Search over biaxial strain in the (0001) plane for a target volume per atom in LaRu3Si2 (P6/mmm)

Goal: a volume per atom of 16.39 Å³ (within 0.02 Å³) for LaRu3Si2 (P6/mmm), reached by changing the biaxial strain in the (0001) plane. Calculations were done with PBEsol in VASP. Runs were only possible at -1.2, 0, +1.2 and +2.4 %.

We started at 0 %, which gave 16.33 Å³.
Because stretching a crystal usually gives it more volume and the last result was too low, the next setting followed directly: +1.2 %. Its run gave 16.44 Å³.
Neither 0 % nor +1.2 % gave a result within the tolerance, although 16.39 Å³ lay between their results and no setting exists between them. The nearer one was +1.2 %, at 16.44 Å³. Interpolating linearly gave roughly +0.7 % for the target.